Calculations with PBEsol in the unnamed code determine the pressure that brings the band gap of Mg2SiGeN4 (Pc) to 3.84 eV within 0.02 eV. Runs are possible only at 0, 2.5, 5 and 10 GPa.

First run at 0 GPa gives 3.39 eV.

5 GPa is tried next, as the first run, made at the outermost setting, came out too low and left settings on one side only. Result: 3.62 eV.

A straight line through the last two results points to about 9.8 GPa. The nearest setting, 10 GPa, gives 3.84 eV.

The search is complete after three runs, as this result lies within tolerance.